The question: at which pressure does the change in volume per atom of Ni6Si2Ge (P-6) reach -2.78 %, within 0.30 %? We answer it with PBE calculations in VASP. The available settings are 5, 10, 15 and 20 GPa. No other values can be run.

The first run is at 10 GPa. It gives -5.08 %. That is below the target. A single run cannot tell the direction, so we also try 20 GPa. It gives -9.12 %. The linear estimate from the last two runs is about 4.3 GPa. We take 5 GPa, the closest available setting. The result is -2.69 %. The target of -2.78 % is met at 5 GPa, with -2.69 %.

For reference, the full list of runs follows. They are in the order they were done.

\begin{tabular}{lr}
\hline
pressure (GPa) & change in volume (\%) \\
\hline
10 & -5.08 \\
20 & -9.12 \\
5 & -2.69 \\
\hline
\end{tabular}